Goal: find the biaxial strain in the (0001) plane at which the density of LuPtSn (P-62m) equals 12.601 g/cm³ to within 0.010 g/cm³. Method: PBE calculations in VASP. The available settings are 0, +1, +2 and +3 %. Values between them cannot be run.

We start at 0 %. The result is 12.713 g/cm³.

The next run uses +1 % and gives 12.650 g/cm³. This choice follows from two facts: the value so far is too high, and stretching a crystal usually lowers its density.

A linear estimate from the last two runs puts the target near +1.8 %. We use the closest available setting, +2 %. It gives 12.608 g/cm³.

With 12.608 g/cm³ at +2 %, the target of 12.601 g/cm³ is met.